# Adjustment of share of Gd replaced by Y toward a set band gap for GdScO3 (Pnma)

This search sought the share of Gd replaced by Y giving GdScO3 (Pnma) a band gap of 4.617 eV, within 0.030 eV. All runs used r2SCAN with the unnamed plane-wave code. Runs were possible only at 0, 25, 50, 75 and 100 %.

The search started at 0 %, which gave 4.432 eV. The search opened at an extreme setting. The value there was under the target, so the next run moved inward to 25 %, which yielded 4.508 eV. A linear estimate from the last two runs put the target near 61 %. The run at 50 %, the closest setting available, gave 4.604 eV. The result fell inside the tolerance, so no further runs were made. The search took three runs.

The table below records every run from this study in the order it was carried out.

```
share replaced (%)  band gap (eV)
0                           4.432
25                          4.508
50                          4.604
```